Out of 13 crystals of the CsCl type, we want the one with a volume per atom of 7.88 Å³, within 0.80 Å³. Candidates are calculated in turn with r2SCAN, using the unnamed plane-wave code. Listed below is the known mean atomic mass for each of the candidates.

```
candidate,mean atomic mass (u)
MnHg,127.8
NiCl,47.1
InP,72.9
PbTe,167.4
BePd,57.7
AlNi,42.8
HgTe,164.1
TiP,39.4
SbP,76.4
TiNi,53.3
CrN,33.0
CsI,129.9
InPd,110.6
```

We can use what is known for crystals of the CsCl type. In earlier results, those with a higher mean atomic mass mostly had a larger volume per atom, so that is how we pick.

Starting with BePd, we get 11.12 Å³. Above the target, so a lower mean atomic mass is next: AlNi with 42.8 u. Result: 11.74 Å³. The result for AlNi moved away from the target, against the rule of thumb, so mean atomic mass is not all that counts. We continue. Since that is too high, we choose CrN, with a lower mean atomic mass of 33.0 u, and obtain 7.91 Å³. That matches the target 7.88 Å³ within the tolerance, so this is the crystal we wanted.